The shear modulus of 10 crystals of the Cu3Au type that contain nickel is calculated one candidate at a time, with MEAM in LAMMPS 22 Jul 2025, until one reaches 95.26 GPa within 1.00 GPa.

The volume per atom of each candidate, known from earlier calculations, is listed below.

| candidate | volume per atom (Å³) |
|---|---|
| NiPd3 | 13.99 |
| Ni3Pd | 12.10 |
| NiPt3 | 14.08 |
| Ni3Pt | 11.96 |
| Ni3Cu | 11.13 |
| Co3Ni | 11.00 |
| FeNi3 | 11.22 |
| CoNi3 | 10.99 |
| MnNi3 | 11.29 |
| NiCu3 | 11.57 |

Within crystals of the Cu3Au type that contain nickel, earlier results show volume per atom and shear modulus mostly moving in opposite directions, a larger volume per atom with a lower shear modulus. This guides the search.

Ni3Pd is calculated first and gives 78.47 GPa.

The value falls short of the target, so the next candidate has a smaller volume per atom. CoNi3, at 10.99 Å³, gives 94.85 GPa.

That is close enough to the target, and this crystal is the one looked for.